The aim is to find the strain along [100] under uniaxial stress at which CaCu2O3 (Pmmn) has a uniaxial stress of 4.016 GPa, within 0.300 GPa. Each run is a PET-OMAD-S calculation in UPET 0.3.1. Calculations are limited to -3, -1.5, +1.5 and +3 %.

A first calculation at -3 % yields -2.783 GPa. More stretching needs more tensile stress. With the value too low, -1.5 % is the next setting, and it yields -1.833 GPa. The change was in the right direction but too small. A run further on, at +1.5 %, yields 2.124 GPa. The last two results, joined by a straight line, reach the target at about +2.9 %. At +3 %, the nearest available setting, the result is 4.058 GPa. That meets the target of 4.016 GPa. Search complete.